## Searching among crystals of space group Pmm2 for a given volume per atom

The question was which of 12 crystals of space group Pmm2 would reach a volume per atom of 5.77 Å³, to within 0.60 Å³. To answer it, the volume per atom was calculated for one candidate after another with LDA, using SIESTA 5.4.2.

Before the search began, the mean atomic mass of each candidate was known. It is given below.

```json
[
  {"candidate": "TaAlCoCu", "mean atomic mass (u)": 83},
  {"candidate": "MgGeI2O2", "mean atomic mass (u)": 64},
  {"candidate": "CdGeBr2O2", "mean atomic mass (u)": 63},
  {"candidate": "HfTiN2Cl2", "mean atomic mass (u)": 54},
  {"candidate": "WMoN2", "mean atomic mass (u)": 77},
  {"candidate": "TiSnPbC", "mean atomic mass (u)": 96},
  {"candidate": "BC2N", "mean atomic mass (u)": 12},
  {"candidate": "HfTi3V2N6", "mean atomic mass (u)": 42},
  {"candidate": "LiZr2BiO6", "mean atomic mass (u)": 49},
  {"candidate": "LiZr2BiSe6", "mean atomic mass (u)": 87},
  {"candidate": "LiZr2BiS6", "mean atomic mass (u)": 59},
  {"candidate": "TiMoN2", "mean atomic mass (u)": 43}
]
```

Among crystals of space group Pmm2, a higher mean atomic mass had mostly come with a larger volume per atom in earlier results, so this trend was followed when picking candidates. The first calculation was for CdGeBr2O2, and the result was 18.14 Å³. To bring the value down, a candidate with a lower mean atomic mass was needed. The choice was HfTi3V2N6, at 42 u, and its result was 9.27 Å³. This was too high, so a crystal with a lower mean atomic mass was chosen next: BC2N, whose mean atomic mass was 12 u. It gave 5.77 Å³. This identified the crystal that had been sought, so no more candidates were checked.